Which pressure brings the volume per atom of Ce2AlRuO6 (P4/mmm) to 11.291 Å³, within 0.030 Å³? Calculations with PET-OMat-S in UPET 0.3.1 can answer this. No settings other than 0, 2.5, 5 and 10 GPa can be used for the runs.

At 0 GPa, the calculation gives 11.578 Å³. At this point the result is too high. It is known that pressure lowers the volume per atom, so the search moves to 2.5 GPa. This gives 11.425 Å³. Linearly, the target would be reached at about 4.7 GPa. The nearest setting available is 5 GPa, and it yields 11.281 Å³. The result is within the tolerance, which ends the search after three runs.